We want the share of Te replaced by S at which Sn2Pb6Te3Se5 (Pm) has a formation energy of -0.451 eV/atom, with a tolerance of 0.004 eV/atom. Each run is a PBEsol calculation in the unnamed code. For this question, the set of allowed settings is fixed: 0, 33.3, 66.7 and 100 %.

At 66.7 %, the first run gives -0.479 eV/atom. This is too low. One run does not show which direction to go, so a second run is made at 33.3 %. It gives -0.453 eV/atom. No further runs are needed, because this value is within the tolerance. In total, the search took two runs.